The aim is to find the strain along [110] under uniaxial stress that brings the effective electron mass of TeO2 (P4_12_12) to 0.80 mₑ, within 0.01 mₑ. We answer this with PBEsol in VASP 6.6.1. The available settings are limited to -3.6, -2.4, -1.2 and 0 %.

A first run at 0 % gives a value of 0.84 mₑ. The result at the extreme setting exceeds the target, which leaves settings on a single side. Of these, -2.4 % is the next to run, and it returns 0.76 mₑ. From a straight line through the two most recent runs, the target lies at roughly -1.2 %. At -1.2 %, the closest available setting, we find 0.80 mₑ. The search therefore ends after three runs, since the result falls within the tolerance.